At what biaxial strain in the (001) plane does the volume per atom of Zn2SeS (P-4m2) reach 22.01 Å³, to within 0.03 Å³? We answer this with calculations using CHGNet 0.3.0 in the chgnet package. We can carry out runs at -1, 0, +1 and +2 % and at no other settings.

Our first calculation is made at 0 %. It gives 21.79 Å³.

So far the value is too low. Physics gives a clear hint here: stretching a crystal usually gives it more volume. Following that hint, we move to +1 % and obtain 22.01 Å³. This result lies within the tolerance, which completes the search.